## Screening crystals that contain aluminium for a given volume per atom

Using UPET with PET-OMat-S, we calculate the volume per atom of 9 crystals that contain aluminium one at a time, until one reaches 15.7 Å³ within 0.5 Å³.

Below, the candidates are listed with their mean atomic mass, which we know beforehand.

```
candidate,structure,mean atomic mass (u)
Al3Ga3In2As8,C2,69.95
AlGaCu2Te4,I-4,91.77
Al3Rh,R-3m,45.96
Al4Ga3As7,R3m,60.11
AlGaIn2Sb2As2,P1,89.96
AlCu,P3m1,45.26
AlCd2,I4/mmm,83.93
TiNbAl12W2,I4/mmm,52.01
Al2GaAs2P,Cm,50.75
```

For crystals that contain aluminium, earlier results suggest a simple trend: the mean atomic mass and the volume per atom tend to rise together, so a higher mean atomic mass mostly means a larger volume per atom. We let this trend guide the search.

Our starting candidate is AlCu. Its volume per atom turns out to be 13.7 Å³.

Since the value is too low, the next candidate should have a higher mean atomic mass. We take TiNbAl12W2, with 52.01 u, which gives 15.5 Å³.

That matches the target of 15.7 Å³, so this is the crystal we wanted, and the search is complete after two runs.